# Dependence of the effective hole mass of WMoTe2Se2 (P3m1) on biaxial strain in the (0001) plane

A search was made for the biaxial strain in the (0001) plane that brought the effective hole mass of WMoTe2Se2 (P3m1) to 0.92 mₑ, within 0.01 mₑ, using calculations with PBE+D3(BJ) in VASP 6.6.1. Runs were possible only at the following settings: 0, +0.75, +1.5 and +2.25 %.

The initial setting was 0 %, for which 1.04 mₑ was obtained. Because the opening run sat at an extreme of the range and its result exceeded the target, the search continued from the one side left open. Setting +0.75 % was tried next and yielded 0.97 mₑ. The last two results, joined by a straight line, pointed to roughly +1.29 %. Since +1.5 % was the nearest available setting, the run was made there, giving 0.92 mₑ. This met the target of 0.92 mₑ within the tolerance, and no further runs were made.